For TiO2 (I4_1/amd), the biaxial strain in the (001) plane that gives a minimum direct gap of 2.307 eV, within 0.010 eV, is sought here with PBE in SIESTA 5.4.2. Calculations can be carried out only at the following settings: -2.4, -1.2, 0, +1.2 and +2.4 %.

At 0 %, the first run gives 2.403 eV. A second run at -1.2 % is needed, as the value is too high and one point does not show the direction. It gives 2.486 eV. From a linear estimate through the last two runs, the target lies near +1.4 %. The run at +1.2 %, the closest available, gives 2.338 eV. Right direction, but not far enough yet. At +2.4 %, further along, the result is 2.286 eV. Between the neighbouring settings +1.2 % and +2.4 % lies the target of 2.307 eV, but neither result is within the tolerance. The nearest result belongs to +2.4 %, at 2.286 eV. Interpolating linearly between the two gives about +1.9 % as the point where the target would be reached.

Listed in the following table are all runs, in the order they were made.

```
strain (%)  minimum direct gap (eV)
0                             2.403
-1.2                          2.486
1.2                           2.338
2.4                           2.286
```